Question: which shear strain between [11-20] and [0001] brings the band gap of LaTaPb2O6 (R-3) to 2.690 eV, within 0.006 eV? We use PBE calculations in GPAW 26.7.0 to find out. Pick the setting from this list: 0, +1.2, +2.4 and +3.6 %. Other values cannot be run.

We start at 0 %. The result is 2.822 eV.

The result of the first run, at an end setting, is too high. This leaves settings on one side only. So +2.4 % is the next choice. It gives 2.736 eV.

A linear estimate from the last two runs gives about +3.7 %. The nearest setting available is +3.6 %. There we get 2.693 eV.

That meets the target of 2.690 eV. No more runs are needed.